Adjusting the pressure to obtain a given volume per atom in CaTi2PbO6 (P4/mmm)

At which pressure does the volume per atom of CaTi2PbO6 (P4/mmm) come to 12.07 Å³, within 0.02 Å³? I answered this with calculations using PBE in VASP. Only 0, 1.5, 3 and 4.5 GPa can be used as settings.

The first run, at 0 GPa, gives 12.11 Å³.

I found the value to be too high. As pressure lowers the volume per atom, the next setting to try was 1.5 GPa, and it gave 12.01 Å³. Between the neighbouring settings 0 GPa and 1.5 GPa the result crosses the target of 12.07 Å³, but neither run falls within the tolerance. Of the two, 0 GPa is closer, at 12.11 Å³. Interpolating linearly, I estimate that the target would be reached at about 0.6 GPa.